A search over the biaxial strain in its plane for a given band gap of GaSe (single layer)

Using HSE06@PBE in GPAW, we searched for the biaxial strain in its plane at which the band gap of GaSe (single layer) equalled 2.659 eV within 0.040 eV. The structures used here had first been relaxed with a different method, PBEsol. Calculations were limited to the settings -1.2, 0, +1.2 and +2.4 %.

The search started with a run at +2.4 %, which gave 2.388 eV. With the first run at the end of the available range and its result too low, every remaining candidate lay on one side. We took +1.2 % next and obtained 2.686 eV. The value was within the tolerance of the target, which ended the search.